Exercise: at which biaxial strain in the (001) plane does the density of InAlSb2 (P-4m2) reach 5.24 g/cm³, within 0.01 g/cm³? Calculations with LDA in SIESTA 5.4.2 answer this. We may compute the crystal at -2.25, -1.5, -0.75 and 0 % and at no other setting.

At -0.75 %, the first run gives 5.16 g/cm³. With the value too low and given that stretching a crystal usually lowers its density, the search moves to -2.25 %. Result: 5.24 g/cm³. So the setting sought is -2.25 %, where the value is 5.24 g/cm³. It took two runs to reach 5.24 g/cm³.